Sc3AlN4 (Pmmm): adjusting biaxial strain in the (100) plane to reach a given density

Using Quantum ESPRESSO at the PBEsol level, we searched for the biaxial strain in the (100) plane giving Sc3AlN4 (Pmmm) a density of 4.298 g/cm³, within 0.008 g/cm³. Calculations can only be run at the following settings: -0.75, 0, +0.75 and +1.5 %.

We started at +0.75 %, which gives 4.252 g/cm³. Stretching a crystal usually lowers its density, as is well established. With the value too low, the search moves to -0.75 % and obtains 4.353 g/cm³. A straight line through the last two runs reaches the target at about +0.07 %. The nearest available setting is 0 %, which gives 4.302 g/cm³. This is close enough to 4.298 g/cm³, and the search ends after three runs.